Matching a chosen substitution energy within phosphorus-doped crystals

The question is which of 12 phosphorus-doped crystals has a substitution energy of 0.85 eV, to within 0.20 eV. The substitution energy is calculated for one candidate at a time with PBE in the unnamed plane-wave code. From earlier work, the change in volume per atom of each candidate is as follows.

```
candidate,crystal structure,defect,change in volume (%)
CdHgTeS,P-4m2,"P-doped, cell of 32 atoms",-0.45
MgZnCd2S2O2,Amm2,"P-doped, cell of 32 atoms",0.39
Si4GeSnC4,Cm,"P-doped, cell of 30 atoms",-0.41
GeSb2Te4,R3m,"P-doped, cell of 28 atoms",-3.00
InHO2,Pmn2_1,"P-doped, cell of 32 atoms",7.26
CsFeS2,Immm,"P-doped, cell of 32 atoms",-0.29
Mo3B2,P4/mbm,"P-doped, cell of 30 atoms",1.88
Al3GaIn2N6,P3m1,"P-doped, cell of 36 atoms",3.78
HfSiO4,I4_1/amd,"P-doped, cell of 36 atoms",4.33
Zn6SeS5,Cm,"P-doped, cell of 24 atoms",0.14
Ta5NbN3,Cm,"P-doped, cell of 27 atoms",3.74
NbMo3C2N2,P3m1,"P-doped, cell of 32 atoms",2.72
```

The choice is steered by earlier results for phosphorus-doped crystals, in which change in volume per atom and substitution energy mostly rise together, a larger change in volume per atom going with a higher substitution energy.

First up is P-doped Al3GaIn2N6, which gives 2.24 eV. That is too high, so a crystal with a smaller change in volume per atom is next: P-doped Mo3B2, whose change in volume per atom is 1.88 %. It gives 0.80 eV. That is the one. Two runs in all.